Among 14 films with (001) faces, which one has a net spin moment per atom close to 0.820 μB? We accept anything within 0.080 μB. Each run is an AM05 calculation in SIESTA. Before these calculations, the crystal structures had been relaxed. The method for that was PBEsol. We start from what earlier calculations give us. That is the density of states near the Fermi level of every candidate, listed below.

| candidate | crystal structure | film | DOS within 0.2 eV of the Fermi level (states/eV per atom) |
|---|---|---|---|
| CoRu(001) | – | 8 Å, Ru at the surface | 1.729 |
| MnAs(001) | Pnma | 11.9 Å | 0.731 |
| AlIn2Fe4(001) | – | 10 Å, In at the surface | 0.753 |
| TiAu2(001) | I4/mmm | 12.7 Å | 1.091 |
| VPt4Si2Ge(001) | – | 7 Å, V at the surface | 0.647 |
| MnCo(001) | – | 8 Å, Mn at the surface | 1.968 |
| FeCo3(001) | C2/c | 6.1 Å | 1.015 |
| Sr2VO4(001) | I4/mmm | 6.3 Å | 0.385 |
| Fe(001) | bcc | 8.4 Å | 1.311 |
| TiCr2S4(001) | C2/m | 10.6 Å | 0.715 |
| TiWMoSi6(001) | – | 10 Å, Ti at the surface | 0.575 |
| GaMo4S8(001) | F-43m | 14.5 Å | 0.540 |
| CoPt(001) | Pmma | 9.1 Å | 1.311 |
| Al3Fe4(001) | – | 10 Å, Al at the surface | 0.760 |

Earlier results give us a hint for films with (001) faces. Those with a higher density of states near the Fermi level mostly have a larger net spin moment per atom as well. We let this guide the choice.

1. We start with MnAs(001). The result is 1.007 μB.
2. Too high. We move to VPt4Si2Ge(001), whose density of states near the Fermi level is lower at 0.647 states/eV per atom. That gives 0.262 μB.
3. Too low. We move to TiCr2S4(001), whose density of states near the Fermi level is higher at 0.715 states/eV per atom. That gives 0.404 μB.

Start with the rule that guided the search. Combined with our results, it says the density of states near the Fermi level should lie between 0.715 states/eV per atom and 0.731 states/eV per atom. Then compare that with the candidates still untried. There is no overlap. The nearest we came was 1.007 μB, for MnAs(001). So we stop here without finding the crystal we wanted.